There are 13 crystals that contain tungsten. We need one with a formation energy of -0.5524 eV/atom within 0.0300 eV/atom. Each candidate is run separately with r2SCAN in the unnamed plane-wave code. The candidates and their mean nearest-neighbour distance, as found in earlier calculations, are as follows.

```
candidate  structure  mean nearest-neighbour distance (Å)
ZrTaW2Si8       C222                                 2.52
W2SiB          P-6m2                                 2.34
TaCuW2          P4mm                                 2.69
RbNbWO6         Imma                                 2.05
ZrTiTa2W2       Pmma                                 2.77
AlNiWMo        F-43m                                 2.64
WP              Pnma                                 2.46
TaW2N3         P-62m                                 2.20
NbWSi2          Immm                                 2.54
Pt2WMo        P4/mmm                                 2.72
HfTaW2Si4         Pm                                 2.52
ZrWN          P4/nmm                                 2.22
ZrNbW2Si4         Pm                                 2.54
```

Guide for the choice: among crystals that contain tungsten, a larger mean nearest-neighbour distance has mostly come with a higher formation energy in earlier results.

Run 1 is W2SiB. The formation energy comes out at -0.0055 eV/atom.

Above target. Next candidate: TaW2N3, whose mean nearest-neighbour distance is smaller at 2.20 Å. Result: -0.5523 eV/atom.

This is the crystal that was looked for. The search ends after two runs.